## Selecting from crystals of space group I4/mmm by density

The question is which of 12 crystals of space group I4/mmm has a density of 5.893 g/cm³, within 0.500 g/cm³. The density is calculated for one candidate at a time with PBE in VASP 6.6.1. The mean atomic mass is already known for each candidate and is listed in the following table.

```
candidate  mean atomic mass (u)
Pt2I                      172.4
Al2GaN3                    27.6
Ge2S                       59.1
MgCd2O3                    49.5
SnSe                       98.8
LiTi2Ga4                   54.5
TiIn4                     101.4
Li2B2C                      9.5
La2LuAs3                  112.9
Pt3Br                     166.3
CsBa3                     136.2
SnF3                       43.9
```

For crystals of space group I4/mmm, the density is mostly higher where the mean atomic mass is higher, according to earlier results. This relation informs the selection. The first crystal taken up is LiTi2Ga4, and its density is found to be 5.281 g/cm³. This is below the target, so a crystal with a higher mean atomic mass is taken next. The choice is Ge2S, whose mean atomic mass is 59.1 u, and it gives 5.232 g/cm³. Contrary to the rule of thumb, the calculation for Ge2S moved the result away from the target. The mean atomic mass is thus not all that matters, and further candidates are examined. Because the result lies below the target, the choice falls on a crystal with a higher mean atomic mass, namely SnSe (98.8 u). The calculated value is 5.942 g/cm³. This satisfies the tolerance, so the crystal is the one sought. The search required three runs in total.